Selecting from crystals that contain phosphorus by minimum optical phonon frequency

This entry records a search among 8 crystals that contain phosphorus for one with a minimum optical phonon frequency of 217.4 cm⁻¹, within 4.0 cm⁻¹. Candidates are calculated one after another with PET-MAD-S 1.6, using UPET. The volume per atom of each candidate, known from earlier calculations, is listed below.

| candidate | volume per atom (Å³) |
|---|---|
| Zn2PbP2 (P-4m2) | 19.84 |
| Al3AsPN (P3m1) | 17.61 |
| Ga5SbAs2P2 (Cm) | 22.80 |
| B5PN4 (R3m) | 6.85 |
| Al5Sb3P2 (R3m) | 25.73 |
| WMoSbP3 (Cm) | 16.46 |
| Al7GaP8 (Pm) | 20.56 |
| Ga4SbAsP4 (R3m) | 22.60 |

Earlier results for crystals that contain phosphorus show that those with a larger volume per atom mostly have a lower minimum optical phonon frequency, which guides the choice of candidate.

Al5Sb3P2 is tried first and gives 41.2 cm⁻¹. As the result is too low, the search moves to a smaller volume per atom, choosing B5PN4 (6.85 Å³). This gives 217.4 cm⁻¹. This crystal is therefore the one that was looked for, and no further candidates need checking.